**Finding the biaxial strain in the (0001) plane that gives Zn3HgS4 (P3m1) the wanted band gap**

At which biaxial strain in the (0001) plane does the band gap of Zn3HgS4 (P3m1) reach 1.884 eV, within 0.005 eV? I answer this question with G0W0@r2SCAN calculations in VASP. All structures come from an earlier relaxation with r2SCAN. The settings at which I am able to carry out runs are -2, -1, 0, +1 and +2 %.

I start with a run at +1 % and obtain 1.932 eV. That is too high, and a single run does not tell me which way to go, so I make a second run at -1 %. It gives 1.885 eV. That is close enough to the target of 1.884 eV, and I stop after two runs.